We search 11 crystals of space group I4/mmm for a density of 2.2 g/cm³, within 0.3 g/cm³, calculating one candidate at a time with PET-OMat-S in UPET.

The following list gives the known mean atomic mass for all candidates.

| candidate | mean atomic mass (u) |
|---|---|
| LaCo2As2 | 81 |
| CuBi2O4 | 78 |
| Si2Pb | 88 |
| FeCo2Ni2 | 58 |
| Y2In3N5 | 59 |
| Sc2TiS4Cl2 | 37 |
| InSe | 97 |
| ZrAl3 | 43 |
| KNi2Se2 | 63 |
| TaNiGe2 | 96 |
| SrLi2Si2 | 32 |

Among crystals of space group I4/mmm, a higher mean atomic mass has mostly gone together with a higher density in earlier results. This trend, which we apply only within crystals of space group I4/mmm, guides our choice. The first candidate is InSe, whose density comes out at 6.3 g/cm³. The result is too high, so we pick KNi2Se2, which has a lower mean atomic mass of 63 u. Its calculation gives 5.1 g/cm³. The value is too high. A lower mean atomic mass should help, so we take Sc2TiS4Cl2, whose mean atomic mass is 37 u, and obtain 2.2 g/cm³. We have therefore found the crystal in question and can stop here.